## Matching a target minimum direct gap among crystals of four elements

The aim was to find which of 11 crystals of four elements had a minimum direct gap of 1.91 eV, within 0.20 eV. The minimum direct gap was calculated with HSE06 in the unnamed code, one candidate at a time. Before these calculations, all structures had been relaxed using r2SCAN.

The mean atomic mass was already known for every candidate, as listed below.

```
candidate	mean atomic mass (u)
ZnGaCuSe3 (Cm)	72.59
KLiTa2O6 (R3m)	50.39
MgSc2GeO6 (P2_1/c)	28.28
Cd6Te3Se2S (P3m1)	103.94
Na3Y2ScO6 (C2/m)	32.31
K2GaBO4 (F-43m)	27.84
SrCaSn2O6 (Fm-3m)	46.11
Cu2HgSnSe4 (I-42m)	95.28
CdSnAsP (I2_12_12_1)	84.25
HfZnGa2N4 (I-42m)	54.92
GaIn4Sb3As2 (Cm)	104.41
```

For crystals of four elements, earlier results showed that the minimum direct gap was mostly smaller where the mean atomic mass was higher. The search made use of this.

First, HfZnGa2N4 was calculated, giving 3.91 eV. The value lay above the target. CdSnAsP, with a higher mean atomic mass of 84.25 u, was calculated next and gave 0.70 eV. A linear estimate through the last two results suggested a mean atomic mass near 73.19 u. The nearest remaining candidate, ZnGaCuSe3 at 72.59 u, yielded 1.20 eV. The search was stopped at this point. Judged by the results and by the rule behind the search, the crystal sought should have had a mean atomic mass from 54.92 u to 72.59 u. None of the untried candidates lay within these bounds. The closest value recorded, 1.20 eV, belonged to ZnGaCuSe3.